Which strain along the line at right angles to a shortest lattice vector under uniaxial stress gives WMoSeS3 (single layer) a band gap of 1.838 eV, within 0.010 eV? Calculations with GFN1-xTB in tblite 0.8.0 settle this. We can run the calculations only at -1.6, -0.8, 0, +0.8 and +1.6 %.

Starting at 0 %, we obtain 1.712 eV. The value is too low. With only one run we cannot tell the direction, so a second run at +0.8 % follows and gives 1.645 eV. Fitting a straight line to the last two runs puts the target near -1.50 %. We take -1.6 %, the closest setting, which yields 1.836 eV. The result falls within the tolerance, and we stop after three runs.